Finding the biaxial strain in the (001) plane at which SiGe3O8 (Immm) reaches a target band gap

To find the biaxial strain in the (001) plane that gives SiGe3O8 (Immm) a band gap of 2.578 eV (within 0.050 eV), I ran a series of LDA calculations in GPAW 26.7.0. Of all the settings one might want, only -3, -2, -1 and 0 % can actually be computed.

A first run at 0 % comes out at 2.432 eV. At an end of the range, the first value was too low. There is nothing further out to try, so the search steps inward to −2 %, where the value is 2.969 eV.

Fitting a straight line to the last two runs gives roughly −0.5 %. Taking the nearest available setting, −1 %, the result is 2.705 eV. Between the neighbouring settings −1 % and 0 % the result passes through 2.578 eV, but neither run lands within tolerance, so no setting qualifies. The nearest is −1 %, giving 2.705 eV. A linear estimate between the two places the target near −0.5 %.